Selection by minimum direct gap within crystals with the spinel structure

This section reports on a search among 13 crystals with the spinel structure for one with a minimum direct gap of 2.044 eV, with a tolerance of 0.070 eV. Each candidate is calculated in turn with LDA in CP2K 2026.2.

The table below records the mean nearest-neighbour distance of the candidates, taken from earlier calculations.

| candidate | mean nearest-neighbour distance (Å) |
|---|---|
| Ge2SiN4 | 1.839 |
| La2MgS4 | 2.629 |
| In2CdO4 | 2.178 |
| MgAl2O4 | 1.908 |
| Sc2CdS4 | 2.502 |
| CaIn2O4 | 2.192 |
| Mg2SnO4 | 1.980 |
| ZnAl2S4 | 2.323 |
| La2CdS4 | 2.655 |
| In2CdS4 | 2.539 |
| Y2CdS4 | 2.571 |
| Ga2CdO4 | 2.020 |
| ZnAl2Se4 | 2.458 |

Among crystals with the spinel structure, earlier results indicate that a larger mean nearest-neighbour distance mostly goes with a smaller minimum direct gap. The selection of candidates is guided accordingly.

The search started from La2MgS4, for which the calculated minimum direct gap is 1.303 eV. As the value is too low, the search moved to a smaller mean nearest-neighbour distance, taking ZnAl2Se4 (2.458 Å). The outcome was 1.609 eV. A straight line through the last two results places the target at a mean nearest-neighbour distance of about 2.215 Å. Of the remaining candidates, CaIn2O4 comes nearest, at 2.192 Å, and it gave 2.034 eV. This identifies the crystal sought, and no further candidates need to be examined.